The target is a density of 9.135 g/cm³ (within 0.020 g/cm³) for CoGe (P2_13). Calculations with WC in SIESTA locate the required pressure. Within this study, simulations are restricted to 0, 2, 4, 6 and 8 GPa.

Starting from 0 GPa, the result is 9.036 g/cm³. Physical reasoning sets the next step: pressure raises the density. As the value is too low, the search continues at 4 GPa and obtains 9.223 g/cm³.

Next comes 2 GPa, the setting closest to the linear estimate of about 2.1 GPa. It gives 9.142 g/cm³. This meets the target: at 2 GPa, the value is 9.142 g/cm³, after three runs.